To find the biaxial strain in the (0001) plane that gives TiMoN2 (P6_3/mmc) a maximum zone-centre phonon frequency without LO shift of 619 cm⁻¹ (within 3 cm⁻¹), I ran a series of PET-OMat-S calculations in UPET. The set of settings is fixed at -3, -2, -1 and 0 %, and runs outside that set are not possible.

I started at 0 %, which gives 604 cm⁻¹.
The first run used a setting at one end of the range, and its value came out too low. That leaves only the settings on one side, so the next run uses -2 %. It gives 634 cm⁻¹.
Fitting a straight line to the last two runs gives roughly -1.0 %. Taking the nearest available setting, -1 %, the result is 618 cm⁻¹.
That counts as a match for the target, and the search is finished after three runs.